Mean nearest-neighbour distance of HfAlC2 (R-3m) as a function of biaxial strain in the (0001) plane

For HfAlC2 (R-3m), the biaxial strain in the (0001) plane is varied until the mean nearest-neighbour distance is within 0.002 Å of 2.225 Å. All runs use MACE-MPA-0 in MACE. No runs are provided outside the set -1, 0, +1 and +2 %.

Starting value: 2.264 Å at +2 %. +1 % is chosen next. The value so far is too high, and stretching a crystal usually moves its atoms apart. The run with +1 % gives 2.251 Å. A straight line through the last two runs reaches the target at about -1.0 %. The nearest available setting is -1 %, which gives 2.224 Å. The result matches 2.225 Å within the tolerance. The search ends after three runs.